**Setting the volume per atom of BaTiAg2Se4 (I222) by varying the biaxial strain in the (010) plane**

At which biaxial strain in the (010) plane does the volume per atom of BaTiAg2Se4 (I222) reach 25.40 Å³, within 0.03 Å³? Calculations with PBEsol in VASP answer this. Runs can only be done at -3, -2, -1 and 0 %. Nothing in between is available.

We start at 0 % and obtain 25.96 Å³. The value so far is too high. Since stretching a crystal usually gives it more volume, the next run moves to −1 %, which gives 25.77 Å³. A straight line through the two latest runs crosses the target at about −2.9 %. The run at −3 %, nearest to this, gives 25.41 Å³. The target of 25.40 Å³ is met within the tolerance, and the search finishes after three runs.